A search among crystals that contain germanium for a given isotopically pure lattice thermal conductivity at 300 K

Among 12 crystals that contain germanium, one with an isotopically pure lattice thermal conductivity at 300 K of 33.57 W/(m K), within 8.00 W/(m K), is sought. Calculations with PBEsol in Quantum ESPRESSO 7.5 are run one candidate at a time. We start from known values of the Debye temperature. Earlier calculations give them for all candidates, as listed below.

| candidate | structure | elastic Debye temperature (K) |
|---|---|---|
| SiGeO4 | Cmmm | 902.39 |
| LiGeBSe4 | I-4 | 235.68 |
| Ca6GeO8 | Fm-3m | 623.95 |
| CaGeO3 | R-3c | 411.42 |
| ZnGeN2 | I-42d | 591.05 |
| CaLi2GeO4 | I-42m | 538.56 |
| GeSiC2 | R3m | 834.82 |
| ZrGeC2 | P3m1 | 431.90 |
| ZrPtGe | half-Heusler | 311.58 |
| MgGeN2 | I-42d | 617.00 |
| ZnGeN2 | R-3m | 587.25 |
| GeC | R-3m | 685.43 |

For crystals that contain germanium, earlier results link the Debye temperature and the isotopically pure lattice thermal conductivity at 300 K. A higher Debye temperature mostly means a higher isotopically pure lattice thermal conductivity at 300 K. The choice of candidates follows this rule. We start with ZnGeN2 (R-3m), which gives 6.15 W/(m K). Too low. A crystal with a higher Debye temperature is next. GeC has 685.43 K and gives 213.11 W/(m K). A straight line through the last two results puts the target at a Debye temperature of about 600.26 K. Of the candidates left, ZnGeN2 (I-42d) comes nearest, with 591.05 K. It gives 67.85 W/(m K). The search is complete, and it found nothing. Following the search rule, the wanted crystal should have a Debye temperature from 587.25 K to 591.05 K. Not one of the untried candidates lies in this span. Over three runs, the closest value was 6.15 W/(m K), for ZnGeN2 (R-3m).